We want to find the pressure at which TiB2 (P6/mmm) has a lattice parameter a of 3.019 Å, to within 0.001 Å. The calculations use r2SCAN in the unnamed code. Keep in mind that the runs are limited to 0, 1.5, 3 and 4.5 GPa.

Starting at 0 GPa, we obtain 3.025 Å.

The current value is too high. From physics, pressure usually shortens the lattice parameters, so the search moves on to 3 GPa. The result is 3.015 Å.

From a linear estimate, the target should lie near 1.8 GPa. The closest setting available is 1.5 GPa, giving 3.020 Å.

This lands close enough to 3.019 Å, and we stop.